### Search among crystals that contain aluminium for a set shear modulus

The search covers 9 crystals that contain aluminium, and ends when a candidate with a shear modulus of 29.89 GPa, within 2.00 GPa, is found. Each SevenNet-0 calculation is done in SevenNet. For reference, the table below lists the mean nearest-neighbour distance of every candidate from previous calculations.

| candidate | structure | mean nearest-neighbour distance (Å) |
|---|---|---|
| Al2In3AsP4 | Cm | 2.46 |
| VMnAlB2 | Amm2 | 2.02 |
| Ti2AlO5 | Cmcm | 1.90 |
| LuScAlInO6 | R3 | 2.01 |
| AlGaPN | Pmm2 | 2.07 |
| AlGaIn3P5 | C222_1 | 2.48 |
| Zr4AlPb | P-6m2 | 2.91 |
| Zr3Ti3Al2Ni | Amm2 | 2.69 |
| Al2RuMo5 | P-4m2 | 2.54 |

In earlier results for crystals that contain aluminium, those with a larger mean nearest-neighbour distance have mostly had a lower shear modulus. This trend, which holds for crystals that contain aluminium, is used to guide the choice.

Starting with VMnAlB2, the result is 58.19 GPa. Too high, so Al2In3AsP4 is chosen next for its larger mean nearest-neighbour distance of 2.46 Å. Its result is 29.14 GPa. With this result the crystal sought has been found, and the search ends.